Among 13 crystals that contain selenium, we seek one with a density of 5.35 g/cm³ (within 0.20 g/cm³). Candidates are calculated singly, with LDA in VASP 6.6.1, until one meets this. The mean atomic mass is already known for every candidate and is listed in the table below.

```
candidate,mean atomic mass (u)
GeSeS (P-3m1),61
Sn3Se2S4 (P3m1),71
ZnCdHgSe3 (Imm2),103
Sn2SeS3 (Cm),69
Cr3Ag3Te3Se2S (Cm),88
Hg4SeS3 (P-43m),122
W3MoTe5Se3 (Pm),127
Cs3RbWSeO6 (P3),70
ZnCd2Se3 (Cc),88
MnBeSeS (Pmm2),44
SiSnSe4 (P-3m1),77
ReSeO6 (P6/mmm),45
Pb3TeSe2 (P-3m1),151
```

Since earlier results for crystals that contain selenium show the density mostly to be higher when the mean atomic mass is higher, the candidates are chosen with this in mind. Starting with GeSeS, we obtain a density of 5.02 g/cm³. As the result lies below the target, the next choice is Sn2SeS3, with a higher mean atomic mass of 69 u. It gives 5.06 g/cm³. From the last two results, a straight line suggests a mean atomic mass of about 127 u. The remaining candidate closest to this is W3MoTe5Se3 (127 u), giving 9.16 g/cm³. Assuming a straight line through the last two results gives an estimated mean atomic mass of 73 u. Of the candidates still open, Sn3Se2S4, with 71 u, is closest. It gives 5.22 g/cm³. Since this agrees with 5.35 g/cm³, the crystal sought has been found, after four runs.